## Finding a prescribed effective electron mass within crystals of three elements

The task is to find, among 13 crystals of three elements, a crystal whose effective electron mass is 0.244 mₑ, with a tolerance of 0.020 mₑ. Each candidate is calculated in turn using r2SCAN in VASP. For each candidate, the minimum direct gap is already known from previous calculations. These values are collected below.

| candidate | structure | minimum direct gap (eV) |
|---|---|---|
| Y12SiO20 | I23 | 3.469 |
| AlAsO4 | P3_121 | 4.975 |
| Sc2Sn2O7 | Fd-3m | 3.567 |
| HfGe3O8 | C2/m | 2.733 |
| Hf2GeN4 | P-3m1 | 0.898 |
| Zn5Te4Se | I-4 | 1.754 |
| Zn3HgTe4 | P3m1 | 0.819 |
| ZnCdTe2 | Cm | 1.376 |
| Na3LuF6 | P2_1/c | 6.437 |
| LiInTe2 | I-42d | 1.919 |
| AlB3P4 | Cm | 1.054 |
| Ag3PO4 | Pnma | 0.590 |
| Au3AsSe3 | R3c | 1.539 |

For crystals of three elements, previous results indicate that the effective electron mass is mostly larger where the minimum direct gap is larger. The search makes use of this when choosing the next crystal.

The first candidate is ZnCdTe2, whose effective electron mass comes out as 0.105 mₑ.

Since the value falls short of the target, the next candidate should have a larger minimum direct gap. This is Zn5Te4Se, at 1.754 eV, which yields 0.113 mₑ.

That is too low, so the next candidate is a crystal with a larger minimum direct gap: LiInTe2, whose minimum direct gap is 1.919 eV. It gives 0.250 mₑ.

That matches the target, 0.244 mₑ, and the search ends here.